Calculations with LDA in GPAW 26.7.0 are run on 13 single layers in turn. The aim is an electron affinity of 4.89 eV. The tolerance is 0.07 eV. The crystal structures were relaxed beforehand with PBE. Each candidate has a band gap from earlier calculations. These values are collected in the following table.

```
candidate,band gap (eV)
Bi2Te2S,0.8
BaCaBi2S4F2,0.8
GaTe,1.3
ZrS2,1.1
WMo2S6,1.7
CrBr3,1.3
WMoSe4,1.5
GeO,1.9
SnBiSbSe4,0.5
ZrTiPtS6,0.8
NbReWS6,1.3
MgCdCl4,4.0
BiAsS3,0.9
```

Earlier results cover single layers. They show that a larger band gap mostly comes with a smaller electron affinity. The workflow uses this to pick candidates.

1. The search begins with GeO, which gives an electron affinity of 3.80 eV.
2. The value is too low. Bi2Te2S is calculated next, because its band gap of 0.8 eV is smaller. The result is 4.87 eV.

Its result matches the target of 4.89 eV within the tolerance. This crystal is the one sought.